**Data for TaS2 (CdI2 type): volume per atom against strain along [11-20] under uniaxial stress**

Sought: the strain along [11-20] under uniaxial stress that gives TaS2 (CdI2 type) a volume per atom of 19.537 Å³, within 0.020 Å³. All runs were made with r2SCAN+D3(BJ) in VASP. No settings other than -2, -1, 0, +1 and +2 % were considered in the calculations.

The search is started at -2 %, where 19.097 Å³ is obtained. The next run used -1 %, which gave 19.207 Å³. This setting was chosen on the side indicated by physics, since stretching a crystal usually gives it more volume and the preceding value was too low. The last two runs, joined by a straight line, place the target at about +2.0 %. At +2 %, the nearest setting available, 19.547 Å³ is obtained. The target 19.537 Å³ is thereby reached within the tolerance, and no further runs were made.